Which of 9 crystals that contain oxygen has an effective electron mass of 0.922 mₑ, within 0.020 mₑ? The effective electron mass is calculated for one candidate at a time, with LMBJ in VASP 6.6.1. Each crystal structure was first relaxed with r2SCAN, then used in these calculations. Below is the minimum direct gap of each candidate, taken from earlier calculations.

| candidate | minimum direct gap (eV) |
|---|---|
| BaHfP2O8 (P-3m1) | 6.57 |
| SrZn2O3 (Immm) | 3.89 |
| Zr3HfO8 (R-3m) | 5.15 |
| Zn3CdO4 (R-3m) | 2.23 |
| Si2SnPbO8 (Cmmm) | 2.58 |
| BaHfSb2O8 (P-3m1) | 4.70 |
| CaZn3O4 (R-3m) | 3.70 |
| HfSi2SnO8 (Cmmm) | 4.67 |
| BaHfAs2O8 (P-3m1) | 6.00 |

We can use a trend here. Earlier results for crystals that contain oxygen show that the effective electron mass is mostly larger where the minimum direct gap is larger. This points to the next candidate.

For Zn3CdO4, the first candidate, the calculation gives 0.310 mₑ. The value is below the target. Next is BaHfSb2O8, with a larger minimum direct gap of 4.70 eV. It gives 0.558 mₑ. Below target, so the search turns to a larger minimum direct gap. BaHfP2O8 has 6.57 eV and gives 0.913 mₑ. This is within the tolerance. It is the crystal we were looking for.